### Which strain along [110] under uniaxial stress brings CaSn3 (Cu3Au type) to the desired transverse strain

The question was at which strain along [110] under uniaxial stress the transverse strain of CaSn3 (Cu3Au type) comes to 0.56 %, within 0.05 %. I answered it by calculations with PBE in CP2K 2026.2. As it stands, we can compute results at -2, -1, +1 and +2 % and at no other settings.

The first run, at -1 %, gave 0.27 %.

With the result too low, I relied on the fact that a crystal that is stretched in one direction usually shrinks across it. That points towards -2 %, which gave 0.53 %.

With this result the target is met within the tolerance, after two runs.